In this example we ask which of 13 crystals of four elements has a volume per atom of 14.2 Å³, within 0.8 Å³. The volume per atom is calculated for one candidate at a time, using r2SCAN in VASP 6.6.1. Before we begin, we collect the known values of mean atomic mass for all candidates in a table.

```
candidate           mean atomic mass (u)
TaNb2V3N6 (Amm2)                    50.3
Ga2CuSbS2 (I-4m2)                   64.8
Y2ZnP2Br2 (R3m)                     66.4
BaCaZr2O6 (Cmcm)                    45.6
Cs2LiLaF6 (Fm-3m)                   52.6
Cs2NaBiBr6 (Fm-3m)                  97.7
NiPtRu2Si4 (Pm)                     71.0
GaIn4B3N8 (P3m1)                    42.1
Al4Ga3InN8 (Cm)                     34.0
V2SiS2N2 (P-6m2)                    31.7
Fe2NiCu4Pt (Amm2)                   77.5
Sr4BiSb4P3 (I4mm)                   95.0
Sn4Te2SeS (Pm)                     105.1
```

Within crystals of four elements, earlier results show that the volume per atom is mostly larger when the mean atomic mass is higher. This observation guides the choice that follows.

A first calculation is made for Y2ZnP2Br2. The result is 27.6 Å³.

This is too high, so we next choose a crystal with a lower mean atomic mass: V2SiS2N2, whose mean atomic mass is 31.7 u. It gives 11.5 Å³.

A straight line through the last two results places the target at a mean atomic mass of about 37.5 u. Of the remaining candidates, Al4Ga3InN8 comes nearest, with 34.0 u, and it gives 11.4 Å³.

The value for Al4Ga3InN8 lies further from the target than before, so the mean atomic mass cannot be the only consideration. We nevertheless continue with the search. We are below the target, so we look for a higher mean atomic mass. The choice falls on GaIn4B3N8, with 42.1 u, which gives 11.4 Å³.

We are below the target, so we look for a higher mean atomic mass. The choice falls on Cs2LiLaF6, with 52.6 u, which gives 17.9 Å³.

Assuming a straight line through the two most recent points, the target should correspond to a mean atomic mass of about 46.6 u. We therefore calculate BaCaZr2O6, whose mean atomic mass of 45.6 u is closest, and obtain 14.0 Å³.

This crystal therefore meets the target of 14.2 Å³, and the search is complete. It took six runs.